Finding a target elastic constant C44 among crystals that contain vanadium

This part of the data set asks which of 14 crystals that contain vanadium has an elastic constant C44 of 194.0 GPa, within 7.0 GPa. The elastic constant C44 is calculated for one candidate at a time with r2SCAN in the unnamed code. The table below lists the formation energy of each candidate, taken from earlier calculations.

```
candidate        structure  formation energy (eV/atom)
V2FeMo             Heusler                      -0.043
Nb2V2Si4As3P          I4mm                      -0.550
TaVMoP3               P3m1                      -0.851
Ta2V2Si4As3P          I4mm                      -0.503
Ta2VWC2               P3m1                      -0.522
VO2                 rutile                      -2.625
NbV3C4               Pm-3m                      -0.549
VPt3            Cu3Au type                      -0.525
VAu3            Cu3Au type                       0.000
VWC                  I-4m2                      -0.219
VFeBi         half-Heusler                       0.341
VRh3            Cu3Au type                      -0.415
VN                 WC type                      -1.356
VW3N4                P-6m2                      -0.494
```

Within crystals that contain vanadium, previous results show an opposite trend between the two properties: as the formation energy increases, the elastic constant C44 mostly decreases. The next candidate is chosen with this in mind. The first candidate is Nb2V2Si4As3P, and its elastic constant C44 comes out as 74.8 GPa. That is below the target. The next candidate therefore has a lower formation energy: VN, at -1.356 eV/atom, which gives 285.2 GPa. Drawing a straight line through the last two points gives a formation energy of roughly -1.007 eV/atom for the target, and the nearest remaining candidate, TaVMoP3 (-0.851 eV/atom), yields 189.2 GPa. It matches the target of 194.0 GPa, so the search ends here.